We sought, among 10 crystals of space group Amm2, a crystal with a maximum zone-centre phonon frequency without LO shift of 208.39 cm⁻¹ to within 30.00 cm⁻¹. Candidates were calculated one after another with PBEsol using VASP 6.6.1. Below, each candidate is listed together with its known mean atomic mass.

| candidate | mean atomic mass (u) |
|---|---|
| TaNb2CN2 | 67.8 |
| K2PtI3Br | 104.8 |
| Ga4SbN3 | 55.3 |
| B4PN3 | 14.5 |
| Ga4SbAs3 | 78.2 |
| Ta3VO10 | 53.8 |
| PbTiO3 | 60.6 |
| Ga3InAs4 | 78.0 |
| Al4Sb3As | 68.5 |
| Ga4SbP3 | 61.7 |

For crystals of space group Amm2, earlier results indicate that the maximum zone-centre phonon frequency without LO shift is mostly lower where the mean atomic mass is higher. The search made use of this relation.

The calculation for TaNb2CN2, taken first, gives 639.13 cm⁻¹.

With the value above the target, the search moved to K2PtI3Br, a crystal with a higher mean atomic mass (104.8 u), which gives 210.89 cm⁻¹.

As this value matches the target within the tolerance, the search ends with this crystal, after two runs in total.